Searching crystals that contain vanadium for a crystal with a given mean nearest-neighbour distance

We calculate the mean nearest-neighbour distance of 9 crystals that contain vanadium one by one with r2SCAN in VASP until one reaches 2.085 Å within 0.030 Å. Below, we list the mean atomic mass of each candidate, available before the search.

| candidate | structure | mean atomic mass (u) |
|---|---|---|
| Ti4VN5 | R-3m | 31 |
| NbVSi | P3m1 | 57 |
| V3Pd3Pt2Ge2 | P3m1 | 101 |
| TiV3O8 | C222 | 27 |
| RbV2SbO6 | I-42m | 41 |
| VWSi4 | I4_1/amd | 58 |
| TiVSi4 | F222 | 35 |
| ZrHfV4 | F-43m | 79 |
| Ta5V | P2/m | 159 |

The search relies on earlier results for crystals that contain vanadium, in which a higher mean atomic mass mostly comes with a larger mean nearest-neighbour distance.

For VWSi4, the first candidate, we get 2.572 Å.

We are above the target and move to a lower mean atomic mass: TiV3O8, at 27 u, yields 1.914 Å.

The linear estimate through the last two points is a mean atomic mass of 35 u. The nearest candidate still open is TiVSi4, with 35 u. The result is 2.486 Å.

A linear estimate from the last two results suggests a mean atomic mass of roughly 29 u. The closest remaining candidate is Ti4VN5, with 31 u, whose calculation yielded 2.101 Å.

This crystal is the one the search looks for, so it ends here.